Goal: among 12 point defects in crystals that contain carbon, one with a maximum gap near the Fermi level of 1.61 eV, within 0.05 eV. Candidates run one by one with PBEsol in GPAW. From earlier calculations, the candidates have the following distances to the site's neighbours.

| candidate | crystal structure | defect | mean distance to neighbours (Å) |
|---|---|---|---|
| Si5SnC6 | Cm | 16.7% B | 2.05 |
| Al2CS | P3m1 | Si-doped, cell of 36 atoms | 1.79 |
| SiCO4 | P2_1 | Al-doped, cell of 24 atoms | 1.76 |
| TiSiC2 | P6_3mc | In-doped, cell of 32 atoms | 2.16 |
| VGaC2 | R3m | W-doped, cell of 28 atoms | 1.97 |
| TiC | zinc blende | As-doped, cell of 32 atoms | 2.44 |
| SiC | P6_3mc | 12.5% Ga | 2.03 |
| AlInTeC | R3m | 25% As | 2.44 |
| Si4SnC5 | P3m1 | Sc-doped, cell of 40 atoms | 2.11 |
| SnC | zinc blende | Al-doped, cell of 32 atoms | 2.05 |
| Si3GeC2 | C2 | 16.7% As | 2.35 |
| In2CS | P3m1 | 12.5% Ti, +1% biaxial strain in the (0001) plane | 2.11 |

Earlier results for point defects in crystals that contain carbon show that those with a larger distance to the site's neighbours mostly have a smaller maximum gap near the Fermi level. This guides the choice.

1. Start with W-doped VGaC2. Its maximum gap near the Fermi level is 0.57 eV.
2. The result is too low, so Si-doped Al2CS follows, its distance to the site's neighbours smaller at 1.79 Å. Result 1.58 eV.

That meets the target. The search ends with this crystal after two runs.